## Search over biaxial strain in its plane for a target minimum direct gap of Bi2Te2Se (single layer)

The task was to determine at which biaxial strain in its plane Bi2Te2Se (single layer) has a minimum direct gap of 1.071 eV to within 0.005 eV. I answered it with LDA runs in GPAW 26.7.0. I can only run calculations at the following settings: -0.8, 0, +0.8 and +1.6 %.

I began with a run at 0 %, which gave 1.146 eV.

The value is above the target. To find the direction, I tried +0.8 %, which gave 1.110 eV.

From a straight line through the last two runs I expected the target near +1.67 %. The run at +1.6 %, the nearest setting, gave 1.074 eV.

The result lies within the tolerance of the target, so no further runs are needed.